The task is to find, among 8 sheets that contain nitrogen, one with an electron affinity of 4.584 eV ± 0.100 eV. The candidates are calculated one after another with revPBE in SIESTA. The mean nearest-neighbour distance of each candidate is known from earlier calculations and is listed below.

```
candidate  mean nearest-neighbour distance (Å)
BN                                       1.462
ZrBrN                                    2.423
Al3BN4                                   1.637
AlB3N4                                   1.512
AlBN2                                    1.552
AlN                                      1.817
ZrNCl                                    2.366
ZrIN                                     2.475
```

Earlier results for sheets that contain nitrogen show that those with a larger mean nearest-neighbour distance mostly have a larger electron affinity. This guides the choice of candidates.

The calculation for AlN, the first candidate, gives an electron affinity of 2.232 eV. The last value is too low. Choosing a larger mean nearest-neighbour distance leads to ZrBrN, with a mean nearest-neighbour distance of 2.423 Å, which gives 4.532 eV. Since this value is within the tolerance of the target, the crystal is the one sought, found after two runs.